The density of TiNb2VO8 (Cm) as a function of biaxial strain in the (001) plane

The aim was to find the biaxial strain in the (001) plane at which the density of TiNb2VO8 (Cm) came to 4.66 g/cm³, within 0.01 g/cm³. The runs used PBEsol in the unnamed code. Only a fixed set of settings was available for the simulations: -2.4, -1.6, -0.8 and 0 %.

Starting at -2.4 %, the calculation returned 4.70 g/cm³. The value so far was too high. Since stretching a crystal usually lowers its density, the next run used -0.8 %, which gave 4.61 g/cm³. The last two runs, joined by a straight line, pointed to roughly -1.69 %. At -1.6 %, the closest setting on offer, the result was 4.66 g/cm³. The value was within the tolerance of the target, which ended the search after three runs.